At which biaxial strain in its plane does the minimum optical phonon frequency of IrO2 (single layer) come to 398.0 cm⁻¹, to within 0.8 cm⁻¹? Calculations with vdW-DF in SIESTA 5.4.2 are used to find out. Settings other than 0, +0.5, +1 and +2 % cannot be run.

Run 1 at 0 % gives 401.3 cm⁻¹.
Run 1 was made at an extreme setting. Its result exceeds the target, which leaves the settings on one side as the only candidates. +1 % follows and yields 394.7 cm⁻¹.
The linear estimate is +0.50 %. The next run is therefore at +0.5 %, and it gives 397.7 cm⁻¹.
This is within the tolerance, and the search ends.

The table below gives the complete sequence of runs.

```
strain (%)  min. optical phonon at Γ (cm⁻¹)
0                                     401.3
1                                     394.7
0.5                                   397.7
```